We calculate the longitudinal speed of sound of 10 crystals that contain titanium one after another, with GFN1-xTB in tblite, until one lands within 0.100 km/s of 10.044 km/s.

The mean atomic mass of every candidate is already known:

```
candidate,structure,mean atomic mass (u)
TiSi4GeN8,I-4,24.64
TiSi4GeN8,F-43m,24.64
Ti5MoC6,C2/m,33.95
HfTiV2C2N2,P4/mmm,47.53
Ti4C3N,Pm-3m,30.19
TiVC2,Imma,30.71
Hf2Ti5N7,Immm,49.60
Ti4VC5,R-3m,30.25
TiRu3O8,C2/m,39.92
TiSi5N8,F-43m,21.45
```

Earlier results for crystals that contain titanium show a trend: as the mean atomic mass grows, the longitudinal speed of sound mostly falls. This trend steers the choice of the next candidate. The search begins with Ti4C3N, whose longitudinal speed of sound is 9.293 km/s. The value is too low. Next comes TiSi4GeN8 (I-4), with a lower mean atomic mass of 24.64 u, and it gives 8.613 km/s. For TiSi4GeN8 (I-4), the value moves the wrong way. The mean atomic mass alone does not settle the outcome. Since the value is too low, we choose TiSi5N8, whose mean atomic mass is lower at 21.45 u. Its result is 10.048 km/s. This is the crystal sought. The search takes three runs in all.